### Finding a wanted Drude plasma energy among elemental crystals

I sought, among 14 elemental crystals, a crystal with a Drude plasma energy of 5.24 eV within 0.20 eV. The Drude plasma energy was computed with PBEsol in FLEUR, one candidate at a time. The crystal structures used here had previously been relaxed with PBE.

I begin with the Fermi velocity of the candidates, known from earlier calculations and given in the table below.

| candidate | structure | mean Fermi velocity (×10⁵ m/s) |
|---|---|---|
| Li | bcc | 8.39 |
| Rh | fcc | 5.91 |
| In | I4/mmm | 14.37 |
| Zr | hcp | 3.24 |
| La | fcc | 3.93 |
| Ba | fcc | 2.41 |
| V | bcc | 3.90 |
| Ag | fcc | 13.86 |
| Au | fcc | 13.14 |
| Pd | fcc | 2.77 |
| Zr | fcc | 4.79 |
| Fe | bcc | 3.92 |
| Mo | bcc | 7.84 |
| Nb | bcc | 5.54 |

Among elemental crystals, a higher Fermi velocity has mostly gone together with a higher Drude plasma energy in earlier results, and I let this guide my choice.

I began with Mo, for which the Drude plasma energy comes out as 8.57 eV. Since the value exceeds the target, the next candidate should have a lower Fermi velocity. I chose Ba (2.41 ×10⁵ m/s) and obtained 2.42 eV. From the last two results, a linear estimate gives a Fermi velocity of about 4.90 ×10⁵ m/s for the target. The candidate left with the closest Fermi velocity is Zr (fcc) (4.79 ×10⁵ m/s), and it gives 6.57 eV. A straight line through the last two results puts the target at a Fermi velocity of about 4.03 ×10⁵ m/s. Of the remaining candidates, La comes nearest, at 3.93 ×10⁵ m/s, and it gives 5.32 eV. This crystal is the one sought, and four runs were enough to find it.